Calculations with PET-MAD-S 1.6, performed with UPET, are used to establish at which biaxial strain in the (0001) plane the density of InGaZnO4 (R3m) comes to 6.251 g/cm³ within 0.008 g/cm³. The settings open to calculation are restricted to 0, +0.8, +1.6 and +2.4 %.

A first calculation is made at +1.6 %, giving 6.297 g/cm³.

Because the current result is too high and stretching a crystal usually lowers its density, the search proceeds to +2.4 %. The value found there is 6.247 g/cm³. This value lies within the tolerance of the target, so the search is concluded after two runs.